At which isotropic strain does the volume per atom of KBr (rock salt) come to 38.8 Å³, within 0.2 Å³? We answer this with PBE calculations in the unnamed plane-wave code. We can only run the calculation at -3, -2.5, -1.5, -1, -0.5, 0, +0.5, +1, +1.5, +2.5 and +3 %.

To begin with, we calculate at 0 % and get 37.7 Å³. The value so far is too low. Since a stretched lattice has more volume per atom, the next setting to try is +2.5 %, which gave 40.6 Å³.

Following a straight line through the last two runs, the target falls at about +0.95 %. So the next run is at +1 %, the nearest available setting, giving 38.8 Å³. That is within the tolerance, so the search stops here.